# Finding the strain along [100] under uniaxial stress that gives H5C9SClO (P-1) a chosen volume per atom

For H5C9SClO (P-1), the goal is a volume per atom of 10.942 Å³, with a tolerance of 0.006 Å³. The setting to vary is the strain along [100] under uniaxial stress, and each run is an r2SCAN+D3(BJ) calculation in the unnamed plane-wave code. The available runs cover -0.75, 0, +0.75 and +1.5 % and nothing in between.

The search opens at 0 %, where the result is 10.982 Å³.

The value so far is too high. Since stretching a crystal usually gives it more volume, the next setting to try is -0.75 %, which gives 10.943 Å³.

The value meets the target of 10.942 Å³ within the tolerance. The search is complete after two runs.